### A search among crystals of space group P3m1 for a given mean nearest-neighbour distance

This search goes through 12 crystals of space group P3m1 to find one with a mean nearest-neighbour distance of 2.511 Å within 0.040 Å. The calculations use LDA in CP2K, one crystal at a time. For all candidates, the mean atomic mass is known in advance. The values are as follows.

```
candidate	mean atomic mass (u)
AlGa2B3N6	23.6
Ga4B2P3N3	36.3
Sc2InN3	41.1
InGe2SbTe5	113.3
InAgAsCl	83.3
YGeSb3Te7	118.3
Si5PbC6	35.0
AlNiCu	49.7
Mo2Sn2SeS7	61.1
Bi2SbSe3	129.4
AgGaS2	60.4
Mg3ZnO4	25.3
```

Earlier results for crystals of space group P3m1 show that those with a higher mean atomic mass mostly have a larger mean nearest-neighbour distance. This guides the choice of the next candidate. The first candidate is AgGaS2, and its mean nearest-neighbour distance comes out as 2.412 Å. This is too low, so a crystal with a higher mean atomic mass is next: InAgAsCl, whose mean atomic mass is 83.3 u. It gives 2.530 Å. The search is complete after two runs, with this crystal as the result.